Calculations with r2SCAN+rVV10 in the unnamed plane-wave code are used to find, among 10 point defects in crystals that contain gallium, one whose substitution energy equals 1.192 eV within 0.100 eV. One candidate is calculated at a time. The table below lists, for each candidate, the change in volume per atom obtained in earlier calculations.

| candidate | crystal structure | defect | change in volume (%) |
|---|---|---|---|
| Al3Ga4As5P2 | R3m | Si-doped, cell of 42 atoms | -0.04 |
| Ga2In2Se3S | P3m1 | Ge-doped, +1% biaxial strain in the (0001) plane, cell of 32 atoms | -0.02 |
| GaCuS2 | I-42d | Pb-doped, cell of 32 atoms | 5.87 |
| AlGa7Se5S3 | P3m1 | Ge-doped, cell of 48 atoms | 0.38 |
| GaAlAs2 | Cm | Zn-doped, cell of 36 atoms | -0.14 |
| Ti2GaN | P6_3/mmc | Ge-doped, cell of 32 atoms | -0.26 |
| Mg2Al3GaO8 | R-3m | Co-doped, cell of 28 atoms | -0.05 |
| GaInSb2 | P3m1 | Zn-doped, cell of 36 atoms | -1.84 |
| Ga2In2TeSe3 | Cm | Br-doped, +1% biaxial strain in the (100) plane, cell of 32 atoms | 0.19 |
| Ga3InAs4 | Amm2 | Zn-doped, cell of 32 atoms | -1.78 |

In earlier results for point defects in crystals that contain gallium, the substitution energy was mostly higher when the change in volume per atom was larger. This tendency is used to select among the candidates.

The first calculation, for Ge-doped Ti2GaN, yields -0.029 eV. Since the result is below target, Ge-doped AlGa7Se5S3 is chosen for its larger change in volume per atom of 0.38 %. It gives 2.058 eV. A linear estimate from the last two results places the target near a change in volume per atom of 0.11 %. The closest remaining candidate is Br-doped Ga2In2TeSe3, at 0.19 %, which yields 0.799 eV. The search ended without a match. Taken together, the results so far and the search rule place the wanted crystal at a change in volume per atom between 0.19 % and 0.38 %, but none of the untried candidates falls in that range. The closest result was that of Br-doped Ga2In2TeSe3, at 0.799 eV.